Among 16 crystals that contain nitrogen, one with a density of 3.139 g/cm³, within 0.300 g/cm³, was sought. Each candidate was calculated in turn with PBE in the unnamed plane-wave code.

The table below lists the known mean atomic mass of each candidate.

| candidate | mean atomic mass (u) |
|---|---|
| ZrWN2 (P-6m2) | 75.8 |
| BN (Pmmm) | 12.4 |
| AlIn2N3 (P1) | 49.8 |
| Sr3BiN (Pm-3m) | 97.2 |
| ZnSi3N (P-6m2) | 32.7 |
| GaInN2 (I-42d) | 53.1 |
| Ta2AlN2 (P6/mmm) | 83.4 |
| W3N2 (P-3m1) | 115.9 |
| Nb5N (I4/m) | 79.8 |
| Mn2RuN3 (P-6m2) | 42.2 |
| ScAlC2N2 (C2/m) | 20.7 |
| GaN (wurtzite) | 41.9 |
| Ga2InN3 (R-3m) | 49.4 |
| Zr2NbN3 (P6/mmm) | 52.9 |
| Hf3N4 (R-3m) | 84.5 |
| Zn2Sn5N (P4/mmm) | 92.3 |

The choice was guided by earlier results for crystals that contain nitrogen, in which a higher mean atomic mass mostly went with a higher density.

The search began with Zn2Sn5N, which gave 6.540 g/cm³. The result was too high. Next came GaInN2, with a lower mean atomic mass of 53.1 u, which gave 6.418 g/cm³. Since the value exceeded the target, ScAlC2N2, with its lower mean atomic mass of 20.7 u, was taken next, giving 3.222 g/cm³. This crystal met the target within the tolerance, so the search ended here.